### Adjustment of biaxial strain in the (001) plane toward a set strain normal to the plane for K3TaO8 (I-42m)

The target was a strain normal to the plane of −0.74 % for K3TaO8 (I-42m), within 0.09 %, reached by varying the biaxial strain in the (001) plane. The calculations used PET-OMAD-S in UPET 0.3.1. Runs were possible only at -1.6, -0.8, +0.8 and +1.6 %.

Run 1 was made at −0.8 % and gave 0.74 %.

The value so far was too high. Since a crystal that is stretched in a plane usually gets thinner across it, the next run used +0.8 %, which gave −0.52 %.

The result moved toward the target but fell short. A run further on, at +1.6 %, gave −0.98 %.

The search ended without a match. Neighbouring settings +0.8 % and +1.6 % bracketed −0.74 %, yet both missed the tolerance. +0.8 % came nearest with −0.52 %, and a straight line between the two results crossed the target near +1.18 %.